# Finding the pressure that gives ZrC (NiAs type) a wanted volume per atom

At which pressure does the volume per atom of ZrC (NiAs type) reach 12.54 Å³, within 0.04 Å³? This is answered with PET-OMat-S calculations in UPET. The available settings are 0, 5, 10 and 15 GPa. Runs at other values are not possible.

Starting at 15 GPa, the value comes out as 12.32 Å³. The value so far is too low. Since pressure lowers the volume per atom, the next setting should lie on the side that corrects this, so the next run uses 10 GPa. It gives 12.56 Å³.

The result falls within the tolerance. No further runs are needed. Exactly 12.54 Å³ would correspond to about 10.42 GPa, interpolated between the runs.